Setting the transverse strain of GaN (wurtzite) by varying the strain along [1-100] under uniaxial stress

The aim of this part is to find the strain along [1-100] under uniaxial stress at which the transverse strain of GaN (wurtzite) reaches −0.30 %, to within 0.06 %, using optB88-vdW calculations in SIESTA. Only the settings -2.4, -1.2, +1.2 and +2.4 % were available for the runs.

Starting at −2.4 %, the calculation returns 0.61 %. It is known that a crystal that is stretched in one direction usually shrinks across it. As the current value was too high, this pointed towards −1.2 %, and that run returned 0.30 %.

Drawing a straight line through the last two results, the target would be reached at about +1.1 %. The closest setting available is +1.2 %, and it gives −0.26 %. That is within the tolerance, so this run concluded the search.